For Nb2VN3 (P-6m2), the biaxial strain in the (0001) plane giving a volume per atom of 10.45 Å³ within 0.02 Å³ is located with CHGNet 0.3.0 calculations in the chgnet package. The settings available for runs are limited to 0, +1.2, +2.4 and +3.6 %.

The first run, at +2.4 %, gives 10.60 Å³. It is known that stretching a crystal usually gives it more volume. With the current value too high, 0 % was therefore chosen next, and 10.33 Å³ was obtained. A linear estimate from the last two runs puts the target near +1.1 %. At +1.2 %, the closest setting available, 10.46 Å³ is obtained. This is within the tolerance, and the search ends.